### The mean nearest-neighbour distance of Ba2LaTaO6 (R-3) as a function of biaxial strain in the (0001) plane: locating a target value

Our question concerns Ba2LaTaO6 (R-3): which biaxial strain in the (0001) plane yields a mean nearest-neighbour distance of 2.2330 Å within 0.0020 Å? We proceed by running r2SCAN calculations in the unnamed plane-wave code. Calculations are available only at 0, +1.5, +3 and +4.5 %, so the answer has to be one of these settings.

We begin at 0 % and obtain 2.1838 Å. With the value too low, the relevant fact is that stretching a crystal usually moves its atoms apart. Accordingly the next run uses +1.5 %, giving 2.1997 Å. A linear estimate based on the last two results gives about +4.6 %. The closest setting available is +4.5 %, and there the result is 2.2323 Å. This lies within the tolerance, so 2.2330 Å counts as reached after three runs in total.